### Searching over the strain along [100] under uniaxial stress for a wanted band gap of ZrHfSi2O8 (I-4m2)

The task is to find the strain along [100] under uniaxial stress at which ZrHfSi2O8 (I-4m2) has a band gap of 4.610 eV. A deviation of 0.006 eV is allowed. Each run uses PBEsol in SIESTA 5.4.2. The calculations can be done only at -1.2, 0, +1.2 and +2.4 %.

The first setting tried is 0 %. It yields 4.648 eV. We are above the target. With one run, the trend is unknown. The next run is at +2.4 % and gives 4.566 eV. A linear estimate from the last two runs points to about +1.1 %. We take the nearest setting, +1.2 %. The result is 4.607 eV. This result matches 4.610 eV within the tolerance. So the search is complete.